This report follows a search among 8 films with (001) faces that contain silicon. The target is an ionisation energy of 4.2 eV within 0.1 eV, and we calculate each candidate with PBE in VASP.

The table shows the band gap of every candidate, taken from earlier calculations.

| candidate | crystal structure | film | band gap (eV) |
|---|---|---|---|
| Si2Ge(001) | C2/c | 6.5 Å, H-capped | 1.11 |
| SiGe2Sn(001) | C2/m | 14.2 Å, H-capped | 0.42 |
| Si5Se2O8(001) | – | 9 Å, Se at the surface | 2.43 |
| Si2SO3(001) | – | 7 Å, S at the surface | 2.88 |
| FeSiO3(001) | C2/c | 5.0 Å | 0.48 |
| SrCaSi(001) | Pnma | 9.1 Å | 0.25 |
| Si5Te2O8(001) | – | 9 Å, Te at the surface | 1.55 |
| Si2SeO3(001) | – | 7 Å, Se at the surface | 2.40 |

The search relies on earlier results for films with (001) faces that contain silicon, in which a larger band gap mostly comes with a higher ionisation energy. The first candidate is Si2SeO3(001), and its ionisation energy comes out at 6.4 eV. Too high. We therefore turn to FeSiO3(001), whose band gap is smaller at 0.48 eV, and obtain 5.3 eV. We are above the target and move to a smaller band gap: SrCaSi(001), at 0.25 eV, yields 2.5 eV. The linear estimate through the last two points is a band gap of 0.39 eV. The nearest candidate still open is SiGe2Sn(001), with 0.42 eV. The result is 4.5 eV. The search ends without a match. The results so far and the rule that guides the search place the wanted crystal at a band gap between 0.25 eV and 0.42 eV, but none of the untried candidates falls in that range. The closest result is that of SiGe2Sn(001), at 4.5 eV.